I wanted to know at which share of Co replaced by Ni the shear modulus of Fe3Co5 (Amm2) reaches 101.43 GPa, within 0.90 GPa. I answered this with calculations using PET-OMat-S in UPET. Calculations are possible at 20, 60, 80 and 100 % only, and at no other setting.

The first run, at 100 %, gives 103.18 GPa. My first run used a setting at one end of the range, and its value came out too high. That leaves only the settings on one side, so I ran 60 % next. It gives 96.05 GPa.

The target lies between the results at 60 % and 100 %, so I ran 80 %, which lies between them. It gives 100.84 GPa. This is within the tolerance, so I ended the search here. From an interpolation between the runs, I estimate that exactly 101.43 GPa is reached near 85.0 %.